At what biaxial strain in the (001) plane does AlGa4As5 (I-4) reach a volume per atom of 22.91 Å³, to within 0.02 Å³? To find out, we run r2SCAN calculations in VASP 6.6.1 at several settings. The set of settings that can be run is fixed to 0, +0.5, +1 and +1.5 %.

We start at 0 % and get 22.78 Å³. We know that stretching a crystal usually gives it more volume. With the current value too low, the workflow steps to +1 % and obtains 23.03 Å³. A straight line through the last two runs reaches the target at about +0.52 %. The nearest available setting is +0.5 %, which gives 22.91 Å³. This is within the tolerance of the target, so the search stops here.